Finding the pressure at which K3Bi (P6_3/mmc) reaches a target mean nearest-neighbour distance

This part of the report searches for the pressure that gives K3Bi (P6_3/mmc) a mean nearest-neighbour distance of 3.4639 Å, within 0.0100 Å, based on calculations with PBEsol in VASP 6.6.1. Only the settings 0, 1, 2 and 4 GPa were available for the runs.

A first run was made at 1 GPa and gave 3.4869 Å. It is known that pressure usually brings the atoms closer together. As the current value was too high, this pointed towards 4 GPa, and that run returned 3.3059 Å. The target lies between the results at 1 GPa and 4 GPa, so the next run was made at 2 GPa, between the two, and it gives 3.4221 Å. Neither 1 GPa nor 2 GPa meets the tolerance, although the target of 3.4639 Å lies between their results and the two settings are neighbours. The closest result is 3.4869 Å, from 1 GPa. Drawing a straight line between both results gives about 1.4 GPa for the target.